To determine the pressure at which CrB (I4_1/amd) attains a lattice parameter a of 2.8597 Å, within 0.0030 Å, a series of PBEsol calculations was carried out in Quantum ESPRESSO 7.5. Only the settings 0, 5, 10 and 15 GPa can be examined, as the runs are restricted to these values.

The value obtained at 0 GPa, the starting point, is 2.8935 Å. It is known that pressure usually shortens the lattice parameters. As the result so far was too high, the search continued with 10 GPa, yielding 2.8646 Å. A further step in the same direction, to 15 GPa, yields 2.8514 Å. The neighbouring settings 10 GPa and 15 GPa enclose the target of 2.8597 Å, yet both results miss it by more than the tolerance. The best available choice is therefore 10 GPa, which gives 2.8646 Å. A straight line between the two results meets the target near 11.9 GPa.